We sought the pressure at which the elastic constant C12 of InN (wurtzite) reaches 122.85 GPa within 1.00 GPa, using PBEsol calculations in Quantum ESPRESSO 7.5. Calculations are available only at the following settings: 0, 1.5, 3 and 6 GPa.

The search started at 0 GPa with a result of 107.72 GPa.
A value below the target at the limiting setting restricted the search to the settings on the opposite side. Accordingly, 1.5 GPa was chosen for the second run, and it gave 115.28 GPa.
The straight line through the last two points meets the target at roughly 3.0 GPa. We therefore ran 3 GPa, the nearest available setting, and obtained 122.68 GPa.
This agrees with the target of 122.85 GPa within the tolerance, and the search ends after three runs.